This search covers 11 crystals of three elements. It looks for a band gap of 2.6 eV, within 0.1 eV. Each run is an HSEsol calculation in VASP for a single candidate. The crystal structures had been relaxed with r2SCAN before these calculations.

The candidates and their known mean atomic masses are as follows.

| candidate | mean atomic mass (u) |
|---|---|
| TlCu7O4 (P2/m) | 59.43 |
| ScAlO3 (cubic perovskite) | 23.99 |
| CsNbO3 (cubic perovskite) | 54.76 |
| AlCuS2 (Pmn2_1) | 38.66 |
| Pb2TeS (R-3m) | 143.51 |
| Mg2Cd3O5 (Imm2) | 46.58 |
| YInO3 (Pm) | 50.34 |
| Al2B3N5 (R3m) | 15.64 |
| SrZrO3 (Imma) | 45.37 |
| Nb3VO8 (Cmmm) | 38.14 |
| Na3InF6 (Fm-3m) | 29.78 |

The choice of candidates relies on earlier results for crystals of three elements. There, the band gap mostly falls as the mean atomic mass rises. Those with a higher mean atomic mass mostly have a smaller band gap.

CsNbO3 is calculated first. It gives 2.2 eV. The result falls short. The search moves to a lower mean atomic mass. The candidate is SrZrO3, at 45.37 u. The result is 2.6 eV. The tolerance is met. This crystal is the result of the search.